The aim is to find the pressure that brings the density of TaAsTe4 (Cmmm) to 6.935 g/cm³ within 0.010 g/cm³. We calculate this with PBE in CP2K. We compute this quantity only at 0, 0.5, 1 and 2 GPa.

Starting at 0.5 GPa, we obtain a value of 6.738 g/cm³. So far the value is too low. The known trend that pressure raises the density points toward 2 GPa, and the run there produces 6.932 g/cm³. This run satisfies the tolerance and completes the search.